The aim was to find the strain along [001] under uniaxial stress that brings the band gap of ScInN2 (Pmn2_1) to 2.77 eV, within 0.01 eV. The calculations used B3PW91 in PySCF. All structures were first relaxed with r2SCAN, a method other than the one used here. No setting other than 0, +0.8, +1.6 and +2.4 % is accessible to the calculations.

At 0 %, the first calculation gave 2.88 eV. The search began at an extreme setting. That run gave a value above the target. All remaining candidates therefore lie on one side. The next run, at +0.8 %, gives 2.84 eV. From the last two runs, a linear estimate puts the target at about +2.20 %. The run at the nearest setting, +2.4 %, yielded 2.78 eV. This lies within the tolerance of the target value. No further runs are needed.